The target is a density of 9.42 g/cm³ for W3MoSe8 (Pmm2), with a tolerance of 0.02 g/cm³. The setting varied is strain along [010] under uniaxial stress, and each point is calculated with GFN1-xTB in tblite 0.8.0. No settings other than -3, -1.5, 0, +1.5 and +3 % can be run.

At +1.5 %, the first calculation yields 9.17 g/cm³. Because stretching a crystal usually lowers its density, a value that is too low points to -1.5 % as the next setting. That run gives 9.42 g/cm³. That matches the target of 9.42 g/cm³ within the tolerance, and the search stops here.